# Locating a crystal with a set transverse speed of sound among crystals that contain lanthanum

Task: find which of 15 crystals that contain lanthanum has a transverse speed of sound of 2.13 km/s, within 0.09 km/s. The transverse speed of sound is calculated for one candidate at a time with PET-MAD-S 1.6 in UPET.

Earlier calculations give the following values of volume per atom for the candidates.

| candidate | structure | volume per atom (Å³) |
|---|---|---|
| LaScAlN3 | P3m1 | 12.34 |
| SrLa | R-3m | 42.47 |
| LaIr3Pb2 | P6/mmm | 21.11 |
| La3CdHg2 | P-3m1 | 29.82 |
| LaScInN3 | I4mm | 14.47 |
| La2InAu2Ge | P3m1 | 25.19 |
| CaLa2Se4 | I-42d | 26.57 |
| LaRuC | P4/nmm | 19.28 |
| LaZn3Si2 | P6/mmm | 18.12 |
| SrLaBi | Imm2 | 35.88 |
| La4MgIn3Ag8 | Pm-3m | 23.40 |
| La3InC | Pm-3m | 28.23 |
| LaMg | CsCl type | 31.58 |
| La2Mg3Cd5 | Amm2 | 25.29 |
| SrLa | WC type | 42.57 |

In earlier results for crystals that contain lanthanum, volumes per atom and transverse speeds of sound mostly moved in opposite directions: a larger volume per atom, a lower transverse speed of sound. This trend guides the selection here.

The search begins with SrLaBi, for which the result is 1.85 km/s. Since the result is below target, LaMg is chosen for its smaller volume per atom of 31.58 Å³. It gives 1.95 km/s. A straight line through the two latest points meets the target near a volume per atom of 23.84 Å³, so La4MgIn3Ag8 (23.40 Å³) is chosen. Result: 0.99 km/s. The value for La4MgIn3Ag8 went the wrong way, which shows that volume per atom is not all that counts. The search proceeds. Since the result is below target, LaScAlN3 is chosen for its smaller volume per atom of 12.34 Å³. It gives 3.81 km/s. Linear estimate from the last two points: volume per atom about 18.93 Å³. The closest remaining candidate is LaRuC, at 19.28 Å³, which yields 2.58 km/s. The last two results, joined by a straight line, point to a volume per atom of roughly 21.82 Å³. Next: LaIr3Pb2 (21.11 Å³), result 2.08 km/s. The search ends with LaIr3Pb2, which gives 2.08 km/s. Six runs were needed.